The effective hole mass of crystals that contain calcium: a search for a wanted value

The task is to find, among 12 crystals that contain calcium, a crystal with an effective hole mass of 1.599 mₑ, within 0.100 mₑ. We calculate the effective hole mass for one candidate after another, with PBEsol in the unnamed plane-wave code.

The following table gives the minimum direct gap for each candidate, as obtained in earlier calculations.

| candidate | structure | minimum direct gap (eV) |
|---|---|---|
| BaCaTi2O6 | R3m | 2.312 |
| BaCaZr2O6 | Pm | 3.432 |
| CaHgSO | P6_3mc | 0.753 |
| CaZn3O4 | R3m | 1.009 |
| CaZr2PbS6 | Pmm2 | 0.774 |
| Ca2TaN3 | C2/m | 1.349 |
| Ca2PbF6 | P-3m1 | 4.929 |
| CaZnO2 | P-4m2 | 1.861 |
| CaAsCN | R3m | 1.472 |
| CaMg2Sb2 | P-3m1 | 1.377 |
| Sr2CaGa3Sn3H3 | R3 | 0.620 |
| Ca2ZnO3 | P-3m1 | 3.308 |

The choice is guided by what earlier results show for crystals that contain calcium. Within this group, a larger minimum direct gap mostly comes with a larger effective hole mass.

We start the search with CaZn3O4 and obtain 0.998 mₑ.

We are below the target, and a crystal with a larger minimum direct gap comes next: CaAsCN, at 1.472 eV. Its result is 0.365 mₑ.

This result for CaAsCN lies further from the target, which the rule of thumb did not predict. So the minimum direct gap is only part of the picture, and we carry on. We are below the target, and a crystal with a larger minimum direct gap comes next: BaCaTi2O6, at 2.312 eV. Its result is 1.332 mₑ.

This is too low, so we turn to a crystal with a larger minimum direct gap: Ca2ZnO3, whose minimum direct gap is 3.308 eV. It gives 0.880 mₑ.

For Ca2ZnO3, the value went the wrong way, contrary to the rule of thumb. The minimum direct gap evidently does not decide everything, and the search goes on. Since the value is too low, the next candidate should have a larger minimum direct gap. We take BaCaZr2O6, with 3.432 eV, which gives 1.648 mₑ.

This is close enough to the target, so we have found the crystal in question.